Which of 8 crystals of space group I-42m has a maximum zone-centre phonon frequency without LO shift of 347.7 cm⁻¹, within 20.0 cm⁻¹? The maximum zone-centre phonon frequency without LO shift is calculated for one candidate at a time with LDA in the unnamed plane-wave code. Earlier calculations give the volume per atom of each candidate. They are listed below.

| candidate | volume per atom (Å³) |
|---|---|
| SrCaPb2O6 | 13.860 |
| Cs2RbTaS8 | 26.518 |
| GaIn3S4 | 22.299 |
| Cs2RbTaSe8 | 30.207 |
| SrCaHf2O6 | 12.736 |
| GaIn3Se4 | 24.517 |
| GaIn3Te4 | 28.557 |
| SrCaSn2O6 | 12.461 |

For crystals of space group I-42m, the maximum zone-centre phonon frequency without LO shift mostly falls as the volume per atom rises. Earlier results show this. The choice of the next candidate follows it.

Starting with SrCaPb2O6 gives 665.4 cm⁻¹. The result is above the target. The next candidate should have a larger volume per atom. GaIn3S4, at 22.299 Å³, gives 358.5 cm⁻¹. The crystal meets the target. No further candidates are needed.